Finding the biaxial strain in the (010) plane that gives HfSnPb2O6 (Pmm2) a chosen density

At which biaxial strain in the (010) plane does the density of HfSnPb2O6 (Pmm2) come to 9.64 g/cm³, within 0.02 g/cm³? This is answered with r2SCAN in VASP 6.6.1. The calculations cover only the settings -2, -1, 0, +1 and +2 %.

The first run, at -2 %, gives 9.83 g/cm³. So far the value is too high. It is known that stretching a crystal usually lowers its density. The search therefore moves to -1 %, which gives 9.71 g/cm³. A straight line through the last two runs reaches the target at about -0.4 %. The nearest setting available is 0 %. It gives 9.59 g/cm³. Neither -1 % nor 0 % reaches 9.64 g/cm³ within the tolerance, though the target lies between their results. These two settings are neighbours, so no setting fits. Of the two, 0 % is closer, with 9.59 g/cm³. A straight line through both results meets the target near -0.4 %.

The table below lists all runs in the order in which they were made.

| strain (%) | density (g/cm³) |
|---|---|
| -2 | 9.83 |
| -1 | 9.71 |
| 0 | 9.59 |